Goal: find the biaxial strain in the (100) plane at which the strain normal to the plane of TaW3S8 (Cm) reaches -0.4 %, within 0.1 %. Calculations with GFN1-xTB in tblite. Only -2, -1, +1 and +2 % are open for calculation.

The starting run, at -2 %, yields 0.8 %. As a crystal that is stretched in a plane usually gets thinner across it, a value that is too high calls for a step toward -1 %. That run gives 0.4 %. The last two runs put the target at about +1.0 % on a straight line. The closest setting, +1 %, gives -0.4 %. This result is close enough to -0.4 %, and the search ends.